Calculations with MACE-MPA-0 in MACE 0.3.16 were used to establish the biaxial strain in the (0001) plane at which Zn4GaInO7 (P6_3/mmc) attained a density of 5.93 g/cm³, with a tolerance of 0.02 g/cm³. The grid of settings comprised -2.4, -1.2, 0, +1.2 and +2.4 % only.

The first run, at +1.2 %, gave 5.69 g/cm³.

The run so far had given a value that was too low. The next setting, -1.2 %, was taken on the side indicated because stretching a crystal usually lowers its density. It yielded 5.86 g/cm³.

According to a linear estimate based on the last two runs, the target lay at about -2.2 %. The next run was therefore made at -2.4 %, giving 5.94 g/cm³.

This was within the tolerance, and the search ended.